## Finding the right biaxial strain in the (001) plane for a target volume per atom in TiO2 (rutile)

At which biaxial strain in the (001) plane does the volume per atom of TiO2 (rutile) come to 10.460 Å³, within 0.040 Å³? I tried to answer this with LDA calculations in CP2K. Only the following settings could be computed: 0, +1.2, +2.4 and +3.6 %.

At 0 %, the result is 10.058 Å³. So far the value was too low. It is well established that stretching a crystal usually gives it more volume, so the next setting to try was +1.2 %, and it gave 10.223 Å³. The linear estimate from the last two runs is about +2.9 %. The nearest setting I can use is +2.4 %, which gives 10.395 Å³. The last step helped but was not enough. Going on to +3.6 %, I obtained 10.576 Å³. Here the search comes up empty. The results for +2.4 % and +3.6 %, two neighbouring settings, lie on either side of the target of 10.460 Å³, but both fall outside the tolerance. +2.4 % is the closer, giving 10.395 Å³, and a straight line between the two reaches the target near +2.8 %.